Which share of Ti replaced by Sn gives BaTiO3 (R3m) the volume per atom we want

So for BaTiO3 (R3m), we're looking for the share of Ti replaced by Sn where the volume per atom comes out at 13.98 Å³, within 0.07 Å³. The runs are PBE, done in CP2K 2026.2. We can't pick any setting we like. We can run at 0, 25, 50, 75 and 100 %, and only there.

The first run is at 50 %, and it gives 14.33 Å³. The value is too high. To see which way it moves, we need a second run. At 25 % it's 13.98 Å³. This one is within the tolerance. So we are finished. It took two runs.